Question: which of 14 crystals of space group P3m1 that contain sulfur has a density of 4.81 g/cm³, within 0.10 g/cm³? Density was calculated one candidate at a time with PBE+D3(BJ) in GPAW 26.7.0.

Known beforehand for each candidate is its mean atomic mass:

| candidate | mean atomic mass (u) |
|---|---|
| Nb2W2SeS7 | 71.4 |
| WMoTeS3 | 83.9 |
| TiReMo2S8 | 56.9 |
| TiSnSeS3 | 57.0 |
| Ga2Hg2Se3S | 101.2 |
| AlAuSeS | 83.7 |
| TiReTeS3 | 76.3 |
| ZrV2Se5S | 68.9 |
| Hf3SnSe5S3 | 95.4 |
| HfMoTeS3 | 83.0 |
| NbMo3Se4S4 | 68.7 |
| SiSnS4 | 45.8 |
| VMo2Se3S3 | 64.0 |
| HfWSeS3 | 89.6 |

Earlier results for crystals of space group P3m1 that contain sulfur show that those with a higher mean atomic mass mostly have a higher density. That guides the choice here. I started with Nb2W2SeS7. Result: 6.49 g/cm³. Too high. Moving to a lower mean atomic mass, I ran TiReMo2S8 (mean atomic mass 56.9 u) and got 5.43 g/cm³. A linear estimate through the last two runs gives about 48.4 u in mean atomic mass. The closest candidate not yet run is SiSnS4, at 45.8 u. It gives 3.78 g/cm³. Result after three runs: no hit. Based on the values so far and the search rule, the crystal being sought should have a mean atomic mass between 45.8 u and 56.9 u, but none of the untried candidates falls in that range. Closest was TiReMo2S8 at 5.43 g/cm³.